## Setting the mean nearest-neighbour distance of Ti8CN3 (P2/m): a search over pressure

Ti8CN3 (P2/m): the pressure is sought at which the mean nearest-neighbour distance equals 2.0441 Å within 0.0020 Å. Runs use PBEsol in VASP 6.6.1. The available settings are limited to 0, 3, 6, 9 and 12 GPa.

Starting at 3 GPa, the calculation gives 2.0529 Å.

Current result: too high. Because pressure usually brings the atoms closer together, the search moves to 9 GPa. Result: 2.0336 Å.

By a linear estimate the target lies at about 5.7 GPa. The next run is at the nearest available setting, 6 GPa: 2.0429 Å.

This is within tolerance. The search ends.